## How the band gap of Mg4Si2GeSnN8 (P1) depends on strain along [001] under uniaxial stress: status of the search

My target is a band gap of 2.680 eV for Mg4Si2GeSnN8 (P1), with a tolerance of 0.007 eV. I vary the strain along [001] under uniaxial stress and calculate each setting with PBEsol in VASP. Runs are possible only at -2, -1, 0, +1 and +2 %, so the answer has to come from these settings.

My first calculation was at +2 %. The result is 2.611 eV.
First run: extreme setting, value too low. Remaining settings lie on one side. Run at +1 % gives 2.645 eV.
From a straight line through the two most recent points, the target should be near 0.0 %. Running at 0 %, the closest available setting, gives 2.679 eV.
This result lies within the tolerance, and I ended the search at this point.